Calculations with VASP at the PBEsol level were used to find the share of Al replaced by Ga for which the volume per atom of Al4InN5 (R-3m) lies within 0.05 Å³ of 9.11 Å³. I could run the calculations only at the following settings: 0, 37.5, 62.5, 75 and 100 %.

I began at 75 %, which gave 9.81 Å³. The result lay above the target, and with only one run the direction was unclear. A run at 62.5 % gave 9.71 Å³. The direction was correct, the distance not. At 37.5 %, further along, the result was 9.48 Å³. Going further in the same direction, to 0 %, gave 9.13 Å³. With this value inside the tolerance, I ended the search, having made four runs.